## Pressure as a control on the density of GeBiSbSe4 (I-4m2)

I now ask what pressure brings the density of GeBiSbSe4 (I-4m2) to 6.926 g/cm³, allowing a tolerance of 0.030 g/cm³. To find out, I carried out a series of LDA calculations in CP2K. The available data are limited to the settings 0, 1.5, 3, 4.5 and 6 GPa.

The first run, at 0 GPa, gives 6.597 g/cm³. The value so far is too low. Since pressure raises the density, I move to 3 GPa, which gives 6.909 g/cm³. With this result inside the tolerance, no further runs are needed. The search took two runs.